## Finding the pressure that gives SiO2 (P3_121) a chosen volume per atom

For SiO2 (P3_121) we are looking for the pressure that gives a volume per atom of 11.66 Å³, with a tolerance of 0.10 Å³. The calculations use PBEsol in VASP 6.6.1. The list of possible settings is short: 0, 2, 4 and 8 GPa. Nothing outside that list can be run.

A first run at 0 GPa gives 12.90 Å³. Here the physics tells us where to go: pressure lowers the volume per atom. Our value is too high, so we step to 4 GPa and get 11.69 Å³. So 4 GPa does it, with 11.69 Å³. We got there in two runs.